Our task is to find the pressure for which the minimum direct gap of SrSnO3 (I4/mcm) comes to 2.349 eV, allowing a deviation of 0.020 eV. The calculations are done with PBEsol in GPAW 26.7.0. Only a fixed set of settings is available for the runs, namely 0, 1.5, 3 and 6 GPa.

We begin at 0 GPa and obtain 1.933 eV. We started at the edge of the range of settings. That result was too low, which left only the settings on one side as candidates. Of these, 3 GPa came next, with a result of 2.142 eV. A straight line through the last two runs reaches the target at about 6.0 GPa. The nearest available setting is 6 GPa, which gives 2.341 eV. That is close enough to the target of 2.349 eV, and no further runs were needed. In total the search took three runs.